Which biaxial strain in its plane puts the minimum direct gap of W2Mo2Te4Se3S (single layer) at 1.75 eV, allowing 0.01 eV either way? Runs with HSE06@PBE in GPAW 26.7.0 provide the answer. The atomic positions and cells come from an earlier relaxation with r2SCAN. Runs were possible at a fixed set of values, namely 0, +0.5, +1 and +1.5 %.

A first run at +1 % returns 1.63 eV.
That is too low. A single run does not show which way to go, so a second run follows at +0.5 %. It gives 1.69 eV.
The last two runs define a straight line. It hits the target at roughly 0.00 %. At 0 %, the nearest setting, the value is 1.74 eV.
The value falls within the tolerance. With three runs, the search is complete.